At which biaxial strain in the (001) plane does the mean nearest-neighbour distance of Al3GaSb2As2 (Fmm2) reach 2.574 Å, within 0.001 Å? Runs with PBE in VASP 6.6.1 answer this. The available settings are -0.8, 0, +0.8 and +1.6 %. No other setting can be run.

The first run, at −0.8 %, gives 2.550 Å.

It is known that stretching a crystal usually moves its atoms apart. Because the current value is too low, the next run used +0.8 % and obtained 2.566 Å.

The last two runs, joined by a straight line, point to about +1.60 %. At +1.6 %, the nearest available setting, the result is 2.574 Å.

This is within the tolerance. The search is complete after three runs.